# Finding a crystal among crystals that contain nitrogen that has the wanted Debye temperature

To find a Debye temperature of 393 K within 10 K among 13 crystals that contain nitrogen, we calculated the candidates one at a time with MACE-MPA-0 in MACE 0.3.16. For each candidate, the mean atomic mass is already available:

| candidate | mean atomic mass (u) |
|---|---|
| AlN (zinc blende) | 20 |
| Ta2NbN3 (P-6) | 83 |
| HfCrAlN3 (I4mm) | 50 |
| Zn3WN4 (P2_1) | 55 |
| Mn6Hg2CN (P4/mmm) | 76 |
| YTaN2 (P6_3/mmc) | 74 |
| Sc2Al3InN6 (P1) | 31 |
| Ti2V2CN (Pm) | 37 |
| MgTiN2 (I-42d) | 25 |
| Ta2MoN3 (P-6) | 83 |
| Sc2AlGa3N6 (Cm) | 34 |
| Sc2AlGa3N6 (Pm) | 34 |
| Mg3SiGe2P3N3 (P31m) | 32 |

The choice is guided by earlier results for crystals that contain nitrogen, where the Debye temperature is mostly lower when the mean atomic mass is higher.

1. First up is Ti2V2CN. Its Debye temperature comes out at 639 K.
2. That is too high, so next comes a crystal with a higher mean atomic mass: Mn6Hg2CN, at 76 u. It gives 388 K.

So this is the crystal we were looking for.